## Crystals that contain ruthenium screened for degree of spin polarisation near the Fermi level

Among 13 crystals that contain ruthenium, the target is a degree of spin polarisation near the Fermi level of 25.47 % to within 3.00 %. Calculations use LAK in VASP 6.6.1 and treat one candidate at a time. The geometries come from a prior relaxation with PBE. Known values of mean atomic mass for all candidates:

```
candidate,structure,mean atomic mass (u)
Sr2TiRuO6,I4/m,42.02
HfRuPb2O6,C2/m,79.00
Co7Ru,Cmm2,64.20
FeRu,CsCl type,78.46
FeRu,R-3m,78.46
Al2RuBiO6,R3,46.00
CoRu,Cmme,80.00
BaSrRu2O6,Imm2,52.31
Co3NiRu4,P4/mmm,79.97
Fe2RuBiO6,R3,51.77
Co2PdRuGe2,P-6m2,78.44
Co3Ir2Ru,P3m1,110.38
FeRu,Cmmm,78.46
```

Earlier results for crystals that contain ruthenium show that those with a higher mean atomic mass mostly have a lower degree of spin polarisation near the Fermi level. This guides the choice of candidates. Candidate 1, Co7Ru, yields 64.20 %. Above target, so the search moves to CoRu, with a higher mean atomic mass (80.00 u), and obtains 27.13 %. This value matches the target of 25.47 % within the tolerance, so the search ends with this crystal.